**Crystals of space group P-3m1 screened for a prescribed Young's modulus**

A Young's modulus of 77.26 GPa, within 8.00 GPa, is the target of this search among 12 crystals of space group P-3m1. For each candidate, the Young's modulus is obtained from a separate SevenNet-l3i5+D3(BJ) calculation in SevenNet. The following table lists the mean nearest-neighbour distance of every candidate, as known from earlier calculations.

```
candidate	mean nearest-neighbour distance (Å)
LaScAl2O6	1.93
CaMg2As2	2.71
CaMg2Bi2	2.98
GaInCu2O4	1.91
Ba3Hf2SnO9	2.26
GdY2N3	2.45
Hf2Se3S	2.62
HfTiS4	2.48
CaMg2Sb2	2.91
GdScF6	2.18
ScAlCu2O4	1.89
ScGaIn2O6	2.05
```

Among crystals of space group P-3m1, earlier results show that the Young's modulus is mostly lower where the mean nearest-neighbour distance is larger. The candidates are chosen with this in mind.

As the first candidate, Hf2Se3S is calculated, and its Young's modulus comes out as 55.86 GPa. A smaller mean nearest-neighbour distance is sought in the next candidate because the last result lies below the target. This leads to HfTiS4, with 2.48 Å, which gives 77.13 GPa. The search ends here, since this crystal reaches the target of 77.26 GPa within the tolerance after two runs.